Using BLYP in SIESTA, we calculate the net spin moment per atom of one candidate at a time, looking among 10 films that contain nickel for one that gives 1.30 μB within 0.03 μB. The structures used here were relaxed beforehand with PBE, another method.

Earlier calculations give the density of states near the Fermi level for every candidate, as shown in the following table.

<table>
<tr><th>candidate</th><th>crystal structure</th><th>film</th><th>DOS within 0.2 eV of the Fermi level (states/eV per atom)</th></tr>
<tr><td>FeNi3(111)</td><td>Cu3Au type</td><td>6.1 Å</td><td>0.91</td></tr>
<tr><td>FeCoNi(001)</td><td>–</td><td>12 Å, Fe at the surface</td><td>0.91</td></tr>
<tr><td>FeCo2Ni2Mo(001)</td><td>–</td><td>12 Å, Mo at the surface</td><td>1.19</td></tr>
<tr><td>Ni2Pd(100)</td><td>Immm</td><td>5.3 Å</td><td>1.99</td></tr>
<tr><td>NiPt(100)</td><td>–</td><td>9 Å, Pt at the surface</td><td>1.63</td></tr>
<tr><td>Ni2PdPt(100)</td><td>–</td><td>9 Å, Pd at the surface</td><td>1.53</td></tr>
<tr><td>FeCo2Ni2Ru(001)</td><td>–</td><td>12 Å, Ru at the surface</td><td>1.28</td></tr>
<tr><td>FeCo2Ni2Pd(001)</td><td>–</td><td>12 Å, Pd at the surface</td><td>1.05</td></tr>
<tr><td>Ni2PtRu(100)</td><td>–</td><td>9 Å, Ru at the surface</td><td>1.70</td></tr>
<tr><td>Ni2CuPt(100)</td><td>–</td><td>9 Å, Cu at the surface</td><td>1.31</td></tr>
</table>

Earlier results tell us something helpful about films that contain nickel: those with a higher density of states near the Fermi level mostly have a smaller net spin moment per atom. We let this guide the search.

Our first calculation is for FeCoNi(001), with a result of 1.69 μB. Too high. The next candidate should have a higher density of states near the Fermi level, so we take FeCo2Ni2Mo(001), at 1.19 states/eV per atom, and get 0.95 μB. If the density of states near the Fermi level and the result were linked by a straight line, the target would sit at about 1.06 states/eV per atom. We choose FeCo2Ni2Pd(001), whose density of states near the Fermi level of 1.05 states/eV per atom is closest, and get 1.31 μB. This lies within the tolerance, so the search ends with this crystal.